## Screening films with (100) faces by ionisation energy

Calculations with PBEsol+D3(BJ) in GPAW 26.7.0 are used to find which of 13 films with (100) faces reaches an ionisation energy of 4.624 eV, within 0.100 eV. We go through the candidates one by one. These results rest on structures relaxed with r2SCAN, which is another method than the one used here. We start from values found in earlier calculations. The following table gives the band gap for each candidate.

| candidate | crystal structure | film | band gap (eV) |
|---|---|---|---|
| CsBaI3(100) | Pnma | 9.1 Å | 3.652 |
| Al4GaP5(100) | Imm2 | 7.8 Å | 1.374 |
| Ga2InSb3(100) | I-4m2 | 8.8 Å | 0.494 |
| GeO2(100) | rutile | 6.6 Å | 2.370 |
| Cd2TeSe(100) | P4/nmm | 8.3 Å | 0.907 |
| Ga5As4P(100) | Imm2 | 7.9 Å | 1.088 |
| Si5C(100) | I-4m2 | 5.4 Å, H-capped | 0.269 |
| Ga2AsN(100) | Pmn2_1 | 7.1 Å | 1.274 |
| Ge2Sn(100) | C2/m | 6.3 Å, H-capped | 0.856 |
| Al2O3(100) | C2/m | 11.5 Å | 4.470 |
| B2Te5(100) | I4/m | 7.6 Å | 0.837 |
| Ga2SeS(100) | Pmn2_1 | 9.3 Å | 1.098 |
| AlGaInN3(100) | P2_1 | 9.8 Å | 1.339 |

Earlier results for films with (100) faces show that those with a larger band gap mostly have a higher ionisation energy. We use this to guide the choice.

We start the search with Cd2TeSe(100) and obtain 4.851 eV. Too high. To bring the value down, we move to a smaller band gap. The next candidate is B2Te5(100) with 0.837 eV, and it gives 4.672 eV. The result lies within the tolerance, so we have found the crystal we wanted after two runs.